**Control of the lattice parameter a of Ti2Al12WMo (I4/mmm) through the pressure**

The aim was a lattice parameter a of 5.304 Å for Ti2Al12WMo (I4/mmm), within 0.006 Å, by varying the pressure. Calculations used PET-MAD-S 1.6 in UPET. Only 0, 3, 6 and 9 GPa are available as settings for the runs.

At 9 GPa, the result is 5.229 Å. It is known that pressure usually shortens the lattice parameters. The result so far was too low, so the next setting was 3 GPa. This gave 5.300 Å. The target was 5.304 Å, and this result is within the tolerance. The search ended after two runs.